Here the strain along [0001] under uniaxial stress is varied until the calculated volume per atom of BN (wurtzite) lies within 0.010 Å³ of 5.640 Å³. All runs use MACE-MPA-0+D3(BJ) in MACE. Runs are possible only at the following settings: -3, -1.5, 0, +1.5 and +3 %.

The search begins at 0 %, where the calculation gives 5.770 Å³.

The latest result is too high. The next setting is taken from the side indicated by the fact that stretching a crystal usually gives it more volume, so the search proceeds to -3 %, where the value is 5.645 Å³.

Since the result falls inside the tolerance, the search is complete after two runs.